# LiTa2AgO6 (R3): the biaxial strain in the (0001) plane required for a given band gap

For LiTa2AgO6 (R3), the biaxial strain in the (0001) plane was sought at which the band gap equals 2.132 eV, within 0.006 eV. The answer was obtained from LDA calculations in VASP 6.6.1. The calculations were done on structures that had previously been relaxed with PBE. Only -3, -2, -1 and 0 % are available as settings for these runs.

The first run, at -1 %, gave 2.208 eV.
Too high a value was obtained, and one run does not show which way to go. A second run at -3 % gave 2.135 eV.
This lies within the tolerance, and the search was stopped after two runs.